The minimum direct gap of Y2MgTe4 (P-6m2) as a function of biaxial strain in the (0001) plane

I sought the biaxial strain in the (0001) plane at which the minimum direct gap of Y2MgTe4 (P-6m2) comes to 1.363 eV with a tolerance of 0.005 eV, running r2SCAN calculations in VASP 6.6.1 at several settings. The available data are limited to the settings -1, 0, +1 and +2 %.

The run at +2 %, with which I began, gives 1.432 eV. I began at one end of the range of settings, and the result there was too high. All remaining candidates lie on the opposite side, so the second run uses +1 %. It gives 1.392 eV. A linear estimate from the last two results places the target near +0.3 %. I therefore ran at 0 %, the closest setting available, which gives 1.360 eV. This lies within the tolerance of the target, so I end the search here, after three runs.